### Shear strain ε_xy needed for the target shortest interatomic distance of Mo (bcc)

The task is to find the shear strain ε_xy giving Mo (bcc) a shortest interatomic distance of 2.705 Å, to within 0.002 Å. Runs are done with PBEsol in the unnamed plane-wave code. At present, runs can be done only at 0, +0.29, +0.57, +0.86, +1.14, +1.43, +1.71 and +2 %.

The first result, at +0.57 %, is 2.700 Å.

This falls short of the target. To learn the direction, we run at +0.29 % and get 2.705 Å. This is close enough to the target, and the search ends after two runs.